The aim is to find the share of Al replaced by Ga at which LiAlO2 (P3m1) has a lattice parameter a of 3.13 Å, to within 0.01 Å. The runs use PBE in VASP 6.6.1. Keep in mind that runs are restricted to 0, 33.3, 66.7 and 100 %.

A first run at 33.3 % comes out at 3.09 Å. That is too low. One run alone does not tell which way to go, so the next is at 0 %. It gives 3.07 Å.

A linear estimate from the last two points puts the target near 100 %. We run the closest available setting, 100 %, and get 3.16 Å. The last two runs, joined by a straight line, point to about 67 %. So the next run is at 66.7 %, the nearest setting available, and it gives 3.13 Å. Good enough. The search is finished.